This search looked for a crystal among 13 crystals that contain ruthenium with a Debye temperature of 445 K, within 10 K. The Debye temperature was computed one candidate at a time, with PET-MAD-S 1.6 in UPET. For each candidate, the volume per atom was known from earlier calculations. The values were as follows.

| candidate | volume per atom (Å³) |
|---|---|
| Ta4RuOs3 (C2) | 16.0 |
| TaRu3 (Cu3Au type) | 14.6 |
| HfRuTe (half-Heusler) | 20.5 |
| RuWC (R3m) | 11.6 |
| RuSiGe (P4/nmm) | 15.1 |
| Al4Rh3Ru (Im-3m) | 13.3 |
| VRuGe (P-6m2) | 14.0 |
| HfRu (CsCl type) | 17.0 |
| RuBi2 (Pnnm) | 24.0 |
| TaRuP2 (Pmm2) | 14.6 |
| AlRuWC (P-6m2) | 12.2 |
| AlCuRu (half-Heusler) | 14.8 |
| Al6Ru (R-3) | 14.6 |

For crystals that contain ruthenium, earlier results had shown that a larger volume per atom mostly went with a lower Debye temperature. The next candidate was chosen with this in mind. For the first candidate, HfRuTe, the Debye temperature was 265 K. To bring the value up, a candidate with a smaller volume per atom was needed. The choice was RuSiGe, at 15.1 Å³, and its result was 421 K. Because the result was too low, the search turned to a smaller volume per atom. TaRu3, with a volume per atom of 14.6 Å³, gave 331 K. The result for TaRu3 moved away from the target, against the rule of thumb, which showed that the volume per atom was not all that mattered. The search continued. Because the result was too low, the search turned to a smaller volume per atom. RuWC, with a volume per atom of 11.6 Å³, gave 438 K. Since this was close enough to 445 K, this crystal was the one looked for and the search ended after four runs.